We search 13 films that contain copper for a work function of 4.37 eV within 0.02 eV. The work function of each candidate is calculated separately with r2SCAN in VASP 6.6.1.

Earlier calculations provide the mean nearest-neighbour distance for every candidate. The following table collects these values.

| candidate | crystal structure | film | mean nearest-neighbour distance (Å) |
|---|---|---|---|
| CuAg(001) | P4/nmm | 21.5 Å | 2.592 |
| Cu5Pt(100) | C2/m | 20.9 Å | 2.503 |
| Cu6Ag(001) | C2/m | 5.7 Å | 2.488 |
| Al3NiCu(11-20) | P-3m1 | 8.1 Å | 2.407 |
| TiCu(001) | P4/nmm | 11.7 Å | 2.571 |
| CuP2(001) | P2_1/c | 10.3 Å | 2.204 |
| Al3CuAg(11-20) | P3m1 | 4.2 Å | 2.547 |
| NaCu4S4(11-20) | P-3m1 | 5.6 Å | 2.231 |
| SrCu2As2(100) | I4/mmm | 6.2 Å | 2.546 |
| CuRhO2(11-20) | R-3m | 4.6 Å | 1.858 |
| AlCuRu(110) | half-Heusler | 6.0 Å | 2.420 |
| Cu2Pt(010) | P2_1/m | 6.7 Å | 2.513 |
| Cu3Sn(0001) | P6_3/mmc | 4.3 Å | 2.586 |

For films that contain copper, earlier results link the mean nearest-neighbour distance to the work function. Those with a larger mean nearest-neighbour distance mostly have a smaller work function. The search makes use of this trend.

For CuRhO2(11-20), the first candidate, the work function is 4.71 eV. The value lies above the target. The next choice is CuP2(001), with a larger mean nearest-neighbour distance of 2.204 Å. It gives 5.35 eV. The rule of thumb fails for CuP2(001), whose result moved away from the target. The mean nearest-neighbour distance does not account for everything. Since the value is too high, CuAg(001) is taken next for its larger mean nearest-neighbour distance of 2.592 Å. The result is 4.37 eV. The crystal therefore meets the target. No further candidates were examined.